One by one, 12 crystals of three elements can be calculated with r2SCAN+rVV10 in VASP 6.6.1. The question is which of them has a minimum direct gap of 3.72 eV, within 0.20 eV. These calculations start from structures that had already been relaxed with r2SCAN.

The mean atomic mass of every candidate is already known and listed below.

```
candidate         structure  mean atomic mass (u)
HfSi2N4                Imma                  41.5
K5Sr2Bi3             I4/mmm                  99.8
Sr6GeO8               Fm-3m                  48.4
Si3Ge3N8                P-6                  29.6
Mg6ZnO7              I4/mmm                  23.1
Al7As6P                 R3m                  47.8
Y12SiO20                I23                  42.9
HfPbO3     cubic perovskite                  86.7
Rb5Sr2Bi3            I4/mmm                 123.0
PbZrO3     cubic perovskite                  69.3
RbAsF6                  R-3                  34.3
K2SnBr6              P2_1/c                  75.1
```

The search is guided by earlier results for crystals of three elements, in which a higher mean atomic mass usually came with a smaller minimum direct gap. For Sr6GeO8, the first candidate, the result is 2.13 eV. The value is below the target, so the next choice is Mg6ZnO7, with a lower mean atomic mass of 23.1 u, and it gives 4.55 eV. A linear estimate from the last two results points to a mean atomic mass near 31.8 u. The closest remaining candidate is Si3Ge3N8, with 29.6 u, and its result is 3.72 eV. That matches the target of 3.72 eV within the tolerance, so the search ends with this crystal.